Adjustment of share of N replaced by C to reach a prescribed Debye temperature for ZrHf5N6 (C2/m)

The share of N replaced by C at which the Debye temperature of ZrHf5N6 (C2/m) reaches 539.47 K within 1.00 K is sought. It is determined by PET-MAD-S 1.6 calculations with UPET. Runs are restricted to 33.3, 50, 83.3 and 100 %, and no other settings can be used.

At 100 %, a value of 543.31 K is obtained.
With the end of the range already tried and found too high, the remaining settings all lay on one side. Of these, 50 % was chosen next. It gave 524.89 K.
A straight line through the last two runs reaches the target at about 90 %. The nearest available setting is 83.3 %, which gives 539.70 K.
Since the target is reached within the tolerance, the search is complete.